# Finding a crystal with a chosen shear modulus among crystals of space group R3m that contain carbon

There are 12 crystals of space group R3m that contain carbon to choose from. The target is a shear modulus of 18 GPa, with a tolerance of 4 GPa. The candidates are calculated one after another with MACE-MPA-0 in MACE. For each candidate, the formation energy is already known from earlier work. The table shows these values.

| candidate | formation energy (eV/atom) |
|---|---|
| ZnSnTeC | 0.4359 |
| NbVPC | −0.6036 |
| ZrVC2 | −0.0973 |
| HfTiAl4C5 | −0.3906 |
| HfMoCN | −0.8150 |
| NbWSiC | −0.2032 |
| Ga2CO | −0.5281 |
| VWC2 | 0.1683 |
| TaNbSiC | −0.4632 |
| VSi4C5 | −0.1686 |
| NbSi4Ge4C | 0.2568 |
| Hf3TiC3N | −1.2068 |

Earlier results for crystals of space group R3m that contain carbon show a trend. Those with a higher formation energy mostly have a lower shear modulus. We use this to guide the choice.

1. I started with TaNbSiC. The calculation gives 52 GPa.
2. The last result is above the target. So I looked for a higher formation energy. VSi4C5 has a formation energy of −0.1686 eV/atom and gives 108 GPa.
3. The result for VSi4C5 moved away from the target, against the rule of thumb. So the formation energy is not all that counts. The search continues. Since the value is too high, the search moves to a higher formation energy. The next candidate is ZnSnTeC, with 0.4359 eV/atom. It gives 15 GPa.

The result lies within the tolerance. This crystal is the answer, found after three runs.